# Picking one of the crystals that contain lead by its minimum direct gap

Out of 11 crystals that contain lead, we wanted the one whose minimum direct gap is 1.160 eV, give or take 0.100 eV. Each candidate was calculated in turn with HSE06@PBE, using GPAW 26.7.0. The structures were not relaxed with the same method. That step had been done with PBE beforehand.

For each candidate, the mean atomic mass is already known, as listed below.

| candidate | structure | mean atomic mass (u) |
|---|---|---|
| Pb3Se2S | P-3m1 | 135.27 |
| PtPbF6 | R-3m | 64.53 |
| Mg3PbTe2Se2 | Pm | 86.66 |
| W2Pb6Br3ClO10 | Amm2 | 93.00 |
| SnPb2S4 | Ama2 | 94.48 |
| Pb4TeS3 | C2/m | 131.57 |
| CdPbTeSe | R3m | 131.55 |
| Sr2HfPbO6 | I4/m | 65.69 |
| PbF2 | fluorite | 81.73 |
| Rb2SnPbBr6 | P4/mmm | 97.63 |
| CdPbTeS | R3m | 119.82 |

A helpful pattern from earlier work on crystals that contain lead is that those with a higher mean atomic mass mostly have a smaller minimum direct gap. We can use that to decide which candidate to try.

I started with Rb2SnPbBr6, which gives 1.636 eV. Too high, so the next choice is a crystal whose mean atomic mass is higher. That is CdPbTeSe, at 131.55 u, and it comes out at 1.226 eV. This crystal is the answer, since its result is within the tolerance of the target.